## Finding the biaxial strain in the (001) plane at which HfSi5N8 (Pm) reaches a wanted mean nearest-neighbour distance

We look for the biaxial strain in the (001) plane at which HfSi5N8 (Pm) has a mean nearest-neighbour distance of 1.779 Å (to within 0.001 Å), using GFN1-xTB in tblite. Runs can be performed at 0, +1.2, +2.4 and +3.6 %, but not at any intermediate setting.

At 0 %, the first result is 1.772 Å.

Because stretching a crystal usually moves its atoms apart, a value that is too low points toward +2.4 %. That run gives 1.779 Å.

This matches the target of 1.779 Å within the tolerance, so the search ends.